Search over the biaxial strain in the (001) plane for Ti2CS2 (I4/mmm), target in-plane stress 1.901 GPa, tolerance 0.400 GPa. Method PBE+D3(BJ), program VASP. Runs can be set up at -1, -0.5, +0.5 and +1 %. Intermediate settings are not possible.

The first calculation, at -0.5 %, yields -1.825 GPa. The value is too low. More stretching needs more tensile stress, so the search moves to +0.5 %, which gives 1.764 GPa. Search complete after two runs: +0.5 %, with 1.764 GPa.